## Crystals that contain yttrium: which one has the wanted bulk modulus

Among 12 crystals that contain yttrium, one with a bulk modulus of 128.0 GPa is sought, within 4.0 GPa. The candidates are calculated one by one with PET-OMat-S in UPET.

The following values of the formation energy were calculated earlier. There is one per candidate.

| candidate | structure | formation energy (eV/atom) |
|---|---|---|
| YCoIrSi2 | I-4m2 | -0.961 |
| YZnCu | Imm2 | -0.343 |
| Y5GaN6 | P-6m2 | -1.379 |
| YHf3Mn3Ge6 | P6mm | -0.297 |
| Y2ZrHf2Ti3 | Fmm2 | 0.159 |
| YAlPt | P-62m | -1.138 |
| YMnGa | P4/nmm | -0.334 |
| Y3Si2I | P-3m1 | -0.850 |
| YAl3Ag2 | P6/mmm | -0.299 |
| YAlN2 | P3m1 | -1.296 |
| YSc2InN4 | P2/m | -1.327 |
| YSc3GaN5 | R3m | -1.492 |

Candidates are chosen with one trend in mind. In earlier results for crystals that contain yttrium, those with a higher formation energy mostly show a lower bulk modulus.

The first candidate is Y3Si2I. Its bulk modulus comes out as 42.4 GPa. The last result is too low. A lower formation energy should help, so Y5GaN6 (-1.379 eV/atom) is calculated. It gives 126.6 GPa. The result is within the tolerance of the target. This crystal is the answer, found after two runs.